Problem: for Ge2As2Te5 (P-3m1), which pressure brings the density to 6.382 g/cm³ within 0.010 g/cm³? Each trial is a rev-vdW-DF2 calculation in Quantum ESPRESSO. Only the settings 0, 0.5, 1 and 2 GPa can be used for runs.

The first run, at 0 GPa, gives 6.243 g/cm³. With the value too low and given that pressure raises the density, the search moves to 0.5 GPa. Result: 6.313 g/cm³.

The last two runs, joined by a straight line, meet the target at about 0.99 GPa. At 1 GPa, the nearest setting, the result is 6.377 g/cm³. This is within the tolerance, and the search stops here, after three runs.